Which of 11 crystals of space group Cm reaches an effective hole mass of 0.28 mₑ, within 0.05 mₑ? We answer by computing candidates in turn with PBEsol in GPAW. Known values of the band gap, from earlier calculations, are listed for each candidate in the table.

```
candidate      band gap (eV)
Rb3Ge3I6BrCl2           0.47
ScSbTe2Se               0.31
Ba4Y2ScInSe10           1.34
Cd4Se3S                 0.61
MgTi2ZnO6               3.14
Tl2Ge2I3Br3             0.54
Al6Ga4InBSb12           0.67
In8SeS7                 0.74
HfGeSn2P4               0.35
Ge5Te3S2                0.41
CsK3Se2S4               1.06
```

The choice of candidates follows a trend in earlier results for crystals of space group Cm. There, a larger band gap mostly comes with a larger effective hole mass.

Our first candidate, Al6Ga4InBSb12, yields 0.12 mₑ.

The result is too low. We therefore pick a crystal with a larger band gap: In8SeS7, at 0.74 eV. It gives 0.31 mₑ.

The target, 0.28 mₑ, is thus met by this crystal. In total the search took two runs.